### Using shear strain between [001] and [010] to steer SiGe (Ama2) toward a chosen minimum direct gap

This search concerns SiGe (Ama2): which shear strain between [001] and [010] gives a minimum direct gap of 1.42 eV, within 0.02 eV? Each run is a PBE0 calculation in VASP. Before these calculations, the structures were relaxed with PBE. The settings available for the runs are 0, +1.5, +3 and +4.5 %, and no others.

First setting: 0 %. Result: 1.74 eV.

The value from the first run, made at the extreme setting, is too high. With only one direction left, we take +1.5 % next. The result is 1.69 eV.

Right direction, but still short. Going on to +3 % gives 1.57 eV.

Following a straight line through the two latest results, the target should lie near +4.9 %. The run at +4.5 %, the nearest setting, gives 1.43 eV.

That is within the tolerance, and the search ends after four runs.

The table below lists all runs described above, in the order in which they were made.

| strain (%) | minimum direct gap (eV) |
|---|---|
| 0 | 1.74 |
| 1.5 | 1.69 |
| 3 | 1.57 |
| 4.5 | 1.43 |